We want to know at which pressure the lattice parameter a of Ni4Si3Ge (P2_1) comes to 5.224 Å, allowing a deviation of 0.001 Å. Calculations with MACE-MPA-0 in MACE 0.3.16 give the answer. The set of allowed settings is limited to 0, 2, 4, 6 and 8 GPa.

The first run, at 0 GPa, gives 5.253 Å. At this point the value is too high. It is known that pressure usually shortens the lattice parameters, so the search moves to 2 GPa. The result there is 5.246 Å. Following a straight line through the last two points, the target should lie near 8.3 GPa. So the next run is at 8 GPa, the closest setting, and gives 5.224 Å. This is within the tolerance, so the search ends after three runs.